Runs with PBE0@PBE in GPAW 26.7.0 are used to pin down the thickness of a film with (0001) faces at which the minimum direct gap of SiO2 (P3_221) equals 6.469 eV, to within 0.010 eV. Before these calculations, all structures were relaxed with PBEsol. Runs can only be done at 5.5, 7.3, 9.1 and 10.9 Å. Nothing in between is available.

We begin at 7.3 Å, which gives 6.352 eV. Too low so far. A second run at 9.1 Å is needed to see which way to move. Result: 6.473 eV. That is within the tolerance of the target, so the search stops here after two runs.